Using PBE+D3(BJ) in GPAW with local orbitals, candidates from 12 sheets that contain tellurium are calculated one after another to find an ionisation energy of 4.822 eV, within 0.030 eV. From earlier calculations, the band gaps of the candidates are as follows.

| candidate | form | band gap (eV) |
|---|---|---|
| Bi4Sb2Te9 | single layer | 0.924 |
| Bi2TeSe2 | single layer | 1.197 |
| BiSb3Te6 | 2 layers | 0.475 |
| Bi4TeSe5 | 2 layers | 0.566 |
| GaTe | single layer | 1.550 |
| BiSb3Te4Se2 | single layer | 0.782 |
| Sb2Te2S | 2 layers | 0.365 |
| Sb4Te3S3 | single layer | 0.684 |
| BiSbTe3 | 2 layers | 0.526 |
| InTe | turned 180°, Te over In | 1.007 |
| As2Te3 | 3 layers | 0.524 |
| BiSbTe2Se | 2 layers | 0.509 |

For sheets that contain tellurium, earlier results point to a link: a larger band gap usually comes with a higher ionisation energy. The search uses this as a guide.

A first calculation, for BiSb3Te6, yields an ionisation energy of 4.532 eV. With the result too low, BiSb3Te4Se2 is chosen for its larger band gap of 0.782 eV. It yields 4.838 eV. Thus the crystal being looked for is found after two runs.